A target minimum direct gap among crystals that contain aluminium

The question here is which of 11 crystals that contain aluminium has a minimum direct gap of 2.720 eV, within 0.090 eV. The minimum direct gap is calculated for one candidate at a time with r2SCAN in GPAW. All calculations start from structures relaxed earlier with PBE.

The following table gives the known mean atomic mass of every candidate.

```
candidate	mean atomic mass (u)
AlGaSbP (Cm)	62.36
AlGaCu2O4 (P2/m)	35.97
AlGa2P3 (C222)	43.23
GaAl3N4 (P3m1)	25.84
AlInS3 (R32)	47.60
Sc3AlO6 (R3)	25.78
GaAlP2 (P-4m2)	39.66
AlGaIn2O6 (P-6m2)	42.23
Ga3AlN4 (P3m1)	36.52
Y2ScAlN4 (Pmm2)	38.22
Al4Ga3As6P (Cm)	56.97
```

As earlier results for crystals that contain aluminium show, those with a higher mean atomic mass tend to have a smaller minimum direct gap, which serves as a guide in choosing candidates.

1. Starting with AlInS3, the calculation gives 2.087 eV.
2. Next comes GaAlP2, chosen for its lower mean atomic mass of 39.66 u because the last result was too low, and it yields 2.041 eV.
3. With GaAlP2, the result departs from the target rather than approaching it, so mean atomic mass does not account for everything. The search proceeds. Since the value is too low, a crystal with a lower mean atomic mass is chosen next. This is Ga3AlN4, with 36.52 u, and it gives 2.726 eV.

This crystal is therefore the one that was sought.